For GaInAsP (R3m), we seek the biaxial strain in the (0001) plane at which the strain normal to the plane equals -0.450 % within 0.050 %, using PET-OMat-S calculations in UPET 0.3.1. For reference, the available settings are -1, -0.5, +0.5 and +1 %, and no others.

A first run is made at -1 %. The result is 0.480 %.

The current value is too high. From physics, a crystal that is stretched in a plane usually gets thinner across it, so the search steps to -0.5 %. This gives 0.232 %.

The last two points define a straight line that meets the target at about +0.88 %. At +1 %, the closest available setting, the value is -0.448 %.

This meets the target: at +1 %, the value is -0.448 %, after three runs in all.